## The longitudinal speed of sound of crystals of four elements and the search for a target value

We searched 10 crystals of four elements for one with a longitudinal speed of sound of 7.429 km/s, within 0.200 km/s. Each candidate was calculated in turn with MACE-MPA-0 in MACE 0.3.16.

Earlier calculations give the volume per atom of every candidate. These values are listed below.

<table>
<tr><th>candidate</th><th>structure</th><th>volume per atom (Å³)</th></tr>
<tr><td>Fe3CoNiPd</td><td>Amm2</td><td>12.34</td></tr>
<tr><td>ZnHgTeS</td><td>P-4m2</td><td>28.15</td></tr>
<tr><td>Sr2ScTaO6</td><td>P4/mmm</td><td>13.72</td></tr>
<tr><td>K2SrC2O6</td><td>R-3m</td><td>15.68</td></tr>
<tr><td>NaGa2AgTe4</td><td>I-4</td><td>33.57</td></tr>
<tr><td>YAl2Ga5O12</td><td>R3</td><td>10.22</td></tr>
<tr><td>KSrNb2O6</td><td>P4/mmm</td><td>13.48</td></tr>
<tr><td>GaIn2AsP2</td><td>Cm</td><td>25.61</td></tr>
<tr><td>SrCaRu2O6</td><td>Amm2</td><td>12.05</td></tr>
<tr><td>Y2SiSnO7</td><td>Cm</td><td>14.77</td></tr>
</table>

For crystals of four elements, earlier results show that the longitudinal speed of sound is mostly lower where the volume per atom is larger. The search made use of this.

For GaIn2AsP2, the first candidate, the longitudinal speed of sound is 4.666 km/s. The result falls short of the target. Fe3CoNiPd, with its smaller volume per atom of 12.34 Å³, gives 5.259 km/s. To raise the result, we chose YAl2Ga5O12, whose volume per atom is smaller (10.22 Å³). This gives 7.324 km/s. This is the crystal that was sought.